The target is a substitution energy of 1.1 eV, within 0.1 eV. The candidates are 9 chlorine-doped crystals. They are calculated one after the other with PBEsol in Quantum ESPRESSO 7.5. Below are the candidates with their change in volume per atom, taken from earlier calculations.

```
candidate,crystal structure,defect,change in volume (%)
ZrHfN2,Pmma,"Cl-doped, cell of 32 atoms",2.84
NbFeO4,Cmmm,"Cl-doped, +2% biaxial strain in the (001) plane, cell of 24 atoms",1.66
MnS,R-3m,"Cl-doped, cell of 28 atoms",-0.33
Li5GaTeN2,P4/mmm,"Cl-doped, cell of 36 atoms",-1.43
ZrHf3C3N,R3m,"Cl-doped, cell of 32 atoms",2.20
K3Ta2NbO9,P4/mmm,"Cl-doped, cell of 60 atoms",1.90
ZnSe,wurtzite,"Cl-doped, cell of 36 atoms",0.78
LaTa3O9,C2/m,"Cl-doped, cell of 26 atoms",3.25
TiRu3O8,Cmmm,"Cl-doped, cell of 24 atoms",3.78
```

We rely on a trend seen in chlorine-doped crystals. There, the substitution energy is mostly higher when the change in volume per atom is larger. The trend applies only to chlorine-doped crystals.

For the first candidate, Cl-doped Li5GaTeN2, the substitution energy is −1.4 eV. The result is below the target, so we pick a crystal with a larger change in volume per atom. This is Cl-doped NbFeO4, with 1.66 %. It yields 1.7 eV. Drawing a straight line through the last two points gives a change in volume per atom near 1.06 %. Cl-doped ZnSe, at 0.78 %, is the nearest remaining choice. It yields 1.1 eV. Its result lies within the tolerance of the target value, 1.1 eV. This crystal is the one sought.